**Screening crystals that contain rhodium for a target elastic constant C33**

Among 12 crystals that contain rhodium, we look for an elastic constant C33 of 309 GPa, allowing 7 GPa. Candidates are calculated one after another with PET-OMat-S in UPET 0.3.1. Earlier calculations provide the following volumes per atom for the candidates.

```
candidate	volume per atom (Å³)
NiRh5 (P-6m2)	13.661
TaCuRhRu (P4mm)	14.502
Cs4CuRhC4 (P-3m1)	29.286
Al6CoPtRh4 (P4/mmm)	13.423
CoRhRu (I4mm)	12.864
Al3Rh2Ru (P4/mmm)	13.505
Al4CuRh (P4/mmm)	16.731
RhPb (NiAs type)	21.268
YRhAs (I4_1md)	20.251
NbAlRhW (P4mm)	15.835
NbAlCuRh (P4mm)	14.465
Fe2NiRh (P4/mmm)	12.511
```

Earlier results for crystals that contain rhodium show that those with a larger volume per atom mostly have a lower elastic constant C33, which guides our choice among them.

We start with RhPb, which gives 185 GPa. The result is below the target. Next is CoRhRu, with a smaller volume per atom of 12.864 Å³, giving 350 GPa. By a linear estimate the target lies at a volume per atom of about 14.952 Å³. TaCuRhRu (14.502 Å³) is the nearest candidate left and gives 344 GPa. The value is above the target. The next candidate should have a larger volume per atom. NbAlRhW has 15.835 Å³, and it gives 290 GPa. We stop the search after four runs. Our results indicate a volume per atom in the range from 14.502 Å³ to 15.835 Å³ for the wanted crystal, aiming at 309 GPa. None of the candidates not yet tried falls within this window. NbAlRhW's result, 290 GPa, came closest.